### Selecting among crystals that contain molybdenum by shear modulus

The search covers 12 crystals that contain molybdenum and stops at one whose shear modulus is 63.99 GPa, within 5.00 GPa. Calculations use MACE-MPA-0 in MACE, one candidate per run. The following table lists the formation energy for each candidate, taken from earlier calculations.

| candidate | formation energy (eV/atom) |
|---|---|
| Ni3MoSi2Ge2 (Pm) | -0.3099 |
| Cr5Mo3 (P4/mmm) | 0.0807 |
| ReMo4 (C2/m) | 0.0287 |
| CrMoN2 (P6_3/mmc) | -0.4524 |
| CrMo2N3 (P-3m1) | -0.4194 |
| NbMo2Si6 (C222) | -0.5068 |
| Nb2WMo (Pmm2) | -0.0640 |
| Fe3Mo3Sn2 (R-3m) | 0.1958 |
| NbCrMo (P3m1) | 0.0819 |
| MnMoGe2 (P2_1) | -0.1641 |
| Co3Ni3WMo (P3m1) | -0.0710 |
| TiMoN (I-4m2) | -0.8563 |

Earlier results for crystals that contain molybdenum show that those with a higher formation energy mostly have a lower shear modulus. The search uses this to choose the next candidate.

1. First calculated is Co3Ni3WMo. Its shear modulus comes out as 108.69 GPa.
2. Too high. The next candidate, Fe3Mo3Sn2, has a higher formation energy of 0.1958 eV/atom and gives 27.80 GPa.
3. A straight line through the last two results puts the target at a formation energy of about 0.0764 eV/atom. Of the remaining candidates, Cr5Mo3 comes nearest, at 0.0807 eV/atom, and gives 104.26 GPa.
4. Drawing a straight line through the last two results places the target near a formation energy of 0.1413 eV/atom. Next is NbCrMo (0.0819 eV/atom), which gives 62.27 GPa.

That is within the tolerance, which ends the search with this crystal.